Screening films with (11-20) faces that contain nitrogen for a chosen value of the ionisation energy

To find which of 12 films with (11-20) faces that contain nitrogen reaches an ionisation energy of 6.69 eV within 0.09 eV, the candidates are calculated one by one with PBE in GPAW 26.7.0. For each candidate, the mean nearest-neighbour distance is already known from earlier calculations and is given in the following table.

| candidate | crystal structure | film | mean nearest-neighbour distance (Å) |
|---|---|---|---|
| CaHfPN(11-20) | R3m | 3.5 Å | 2.24 |
| ZnGeN2(11-20) | P3m1 | 9.6 Å | 1.88 |
| BN(11-20) | wurtzite | 10.2 Å | 1.52 |
| ZnSiN2(11-20) | R-3m | 5.7 Å | 1.84 |
| InN(11-20) | wurtzite | 7.2 Å | 2.12 |
| AlWN2(11-20) | P3m1 | 6.0 Å | 1.89 |
| Sr2NF(11-20) | – | 8 Å, F at the surface | 2.45 |
| AlBN2(11-20) | P3m1 | 4.3 Å | 1.61 |
| ZnSnN2(11-20) | R3m | 10.2 Å | 2.02 |
| Ti2NCl(11-20) | P-6m2 | 4.5 Å | 2.13 |
| NaGeN(11-20) | P6_3mc | 6.2 Å | 2.04 |
| Al2InP2N(11-20) | P3m1 | 7.5 Å | 2.18 |

Among films with (11-20) faces that contain nitrogen, a larger mean nearest-neighbour distance has mostly gone with a lower ionisation energy in earlier results, and the choice of candidates follows this.

Starting with ZnSnN2(11-20), the calculation gives 5.04 eV. To bring the value up, the next candidate is BN(11-20), whose mean nearest-neighbour distance is smaller at 1.52 Å. The result is 6.71 eV. With this result inside the tolerance, the search among crystals ends after two runs.